This search identifies, among 14 films with (110) faces, a crystal whose ionisation energy equals 10.04 eV within 0.20 eV, calculating one candidate at a time (PBE0@PBE, GPAW). Structures were relaxed beforehand with PBE.

Previously calculated band gaps of the candidates are given below.

| candidate | crystal structure | film | band gap (eV) |
|---|---|---|---|
| Na2LiGaAs2(110) | Cmce | 4.6 Å | 2.10 |
| Na2HgO2(110) | I4/mmm | 7.4 Å | 4.25 |
| TlI(110) | rock salt | 7.6 Å | 3.30 |
| B7As2P5(110) | – | 11 Å, As at the surface | 1.79 |
| ZnO(110) | zinc blende | 9.8 Å | 3.43 |
| Al3PN2(110) | Cmc2_1 | 5.0 Å | 3.53 |
| GaInN2(110) | I-42d | 5.1 Å | 2.18 |
| SrCa2F6(110) | – | 10 Å, F at the surface | 9.24 |
| SrS(110) | rock salt | 10.7 Å | 3.64 |
| LiZnP(110) | half-Heusler | 14.2 Å | 2.55 |
| NbBO4(110) | I4_1/amd | 8.9 Å | 5.37 |
| BN(110) | zinc blende | 9.0 Å | 4.47 |
| NaCl(110) | rock salt | 14.1 Å | 6.35 |
| LaNO4(110) | I4_1/amd | 5.0 Å | 5.65 |

Among films with (110) faces, a larger band gap has mostly gone with a higher ionisation energy in earlier results, and this guides the search.

First, Na2LiGaAs2(110) is calculated: 4.57 eV. The value is too low. SrCa2F6(110), with a larger band gap (9.24 eV), gives 10.08 eV. This crystal fulfils the requirement, and the search is complete after two runs.